At which biaxial strain in the (001) plane does the strain normal to the plane of MgGa4CdO8 (F-43m) come to -2.563 %, within 0.300 %? We answer this with PBEsol calculations in VASP. Calculations are available only at -2, -1, +1 and +2 %.

The calculation at -1 %, the starting point, gives 1.338 %. It is known that a crystal that is stretched in a plane usually gets thinner across it. As the result was too high, the search moved to +2 % and obtained -2.676 %. This result lies within the tolerance, which ends the search after two runs.